Using VASP with PBE, we go through 10 crystals that contain selenium, one at a time, to find a shear modulus of 29 GPa within 1 GPa.

From earlier calculations we already know the volume per atom of each candidate:

```
candidate  structure  volume per atom (Å³)
Ba3PbSe4       Pm-3m                35.284
MgZn3Se4          Cm                24.475
Hg4Te3Se        P3m1                35.402
Cs3KSe6           Cm                38.896
AlInSe3     P6_3/mmc                25.052
K8Te3Se        Pm-3m                44.558
GePb3Se4       Pm-3m                28.494
Sr4SeS3        Pm-3m                28.722
AgSe3          Im-3m                21.640
BaPb3Se4       Pm-3m                31.860
```

Earlier results for crystals that contain selenium show that those with a larger volume per atom mostly have a lower shear modulus. We use this to guide the choice.

We start with AlInSe3, whose shear modulus comes out as 22 GPa.

That is too low, so the next candidate should have a smaller volume per atom: AgSe3, with 21.640 Å³. It gives 29 GPa.

This crystal is the one we were looking for, and the search stops here.